Here are 12 crystals of space group Cc. We want one whose band gap comes to 1.813 eV, within 0.100 eV. Candidates are calculated one after another with r2SCAN in GPAW. The crystal structures were relaxed beforehand with PBEsol. For every candidate, the mean atomic mass is already known:

| candidate | mean atomic mass (u) |
|---|---|
| Al2GaP3 | 36.10 |
| Cu2GeTe3 | 97.09 |
| SiO2 | 20.03 |
| AlGa2N3 | 34.74 |
| LiAsSe2 | 59.95 |
| Al3As2P | 43.63 |
| Cu2GeS3 | 49.32 |
| Al2GaSb3 | 81.49 |
| Cu2SnS3 | 57.00 |
| Al2Se3 | 58.18 |
| YAlGaN3 | 37.94 |
| SiGe | 50.36 |

In earlier results for crystals of space group Cc, those with a higher mean atomic mass mostly had a smaller band gap. This rule shapes which candidate comes next. We start with LiAsSe2. The calculation gives 0.539 eV. This is below the target. A candidate with a lower mean atomic mass should help, and Al3As2P has one, at 43.63 u. Its result is 1.814 eV. That makes this crystal the answer. It took two runs to find it.